Searching crystals that contain nitrogen for a given effective hole mass

The question is which of 10 crystals that contain nitrogen has an effective hole mass of 0.796 mₑ, within 0.040 mₑ. The effective hole mass is calculated for one candidate at a time with BLYP in SIESTA. The atomic positions and cell shapes were taken from a prior PBE relaxation.

Here is the minimum direct gap for each candidate, taken from earlier calculations:

| candidate | minimum direct gap (eV) |
|---|---|
| ScIn2BN4 (Pm) | 1.1 |
| Si3N4 (P31c) | 4.9 |
| ScInN2 (P3m1) | 1.3 |
| AlGaIn2N4 (Cm) | 0.9 |
| Zr3Ge3N8 (R3) | 1.3 |
| B4P3N (R3m) | 1.2 |
| YGaIn3N5 (R3m) | 0.3 |
| Zr3Si3N8 (R3) | 2.5 |
| ScGaIn3N5 (R3m) | 0.5 |
| Al4P3N (R3m) | 0.5 |

To choose the next candidate, it helps that for crystals that contain nitrogen a larger minimum direct gap has mostly gone with a larger effective hole mass in earlier results.

The first candidate, AlGaIn2N4, gives 0.328 mₑ. This is too low. Going to a larger minimum direct gap leads to Zr3Si3N8, at 2.5 eV, which gives 1.883 mₑ. That is too high, so the next candidate should have a smaller minimum direct gap: ScIn2BN4, with 1.1 eV. It gives 0.818 mₑ. That is within tolerance, so this crystal is the answer to the search.